I ask at which strain along [001] under uniaxial stress the volume per atom of GeSnO4 (Cmmm) reaches 10.54 Å³, within 0.01 Å³, and answer it with LDA calculations in VASP 6.6.1. Calculations can be done at 0, +1, +2 and +3 % and at no other settings.

The run at +2 % comes first and gives 10.61 Å³. Because stretching a crystal usually gives it more volume, a value that is too high tells me which side to search. I choose 0 % and obtain 10.54 Å³. With this value inside the tolerance, the search is complete after two runs.